**Volume per atom of Sc2AlIn3N6 (P1) as a function of pressure**

At what pressure does the volume per atom of Sc2AlIn3N6 (P1) come to 13.890 Å³, within 0.030 Å³? To answer this, we carried out SevenNet-0 calculations with SevenNet 0.13.0. Only the settings 0, 2.5, 5 and 7.5 GPa are accessible in these calculations.

Starting at 0 GPa, we obtain 14.541 Å³.

Our value is too high. We know that pressure lowers the volume per atom, so the next setting to try is 5 GPa, and it yields 14.075 Å³.

Fitting a straight line to the last two points gives an estimate of about 7.0 GPa. The next run is at the nearest available setting, 7.5 GPa, and gives 13.871 Å³.

This is within the tolerance, so the search is complete.